Biaxial strain in the (0001) plane needed for a given density in NbWSe3S (P3m1)

Calculations with PBE+D3(BJ), run in VASP, were used to find the biaxial strain in the (0001) plane that brings the density of NbWSe3S (P3m1) to 7.56 g/cm³, allowing a deviation of 0.01 g/cm³. For this question the available runs cover -1, -0.5, 0, +0.5 and +1 % only.

The opening run is made at 0 % and comes out at 7.62 g/cm³. So far the result is too high. It is known that stretching a crystal usually lowers its density, so +0.5 % is the natural next step, and it gives 7.56 g/cm³. This result lies within the tolerance, and the search ends.